Our aim is to tune the strain along [010] under uniaxial stress until the mean nearest-neighbour distance of PtRu3 (Pmm2) equals 2.688 Å within 0.001 Å, with every step computed using PET-OMat-S in UPET. The settings available for the runs are limited to -0.8, 0, +0.8 and +1.6 %.

We begin at 0 %, where the calculation yields 2.679 Å.

The result up to this point is too low. It is known that stretching a crystal usually moves its atoms apart, so the setting has to be shifted accordingly, and with +0.8 % the calculation gives 2.688 Å. This meets the target of 2.688 Å within the tolerance, and so the search is finished.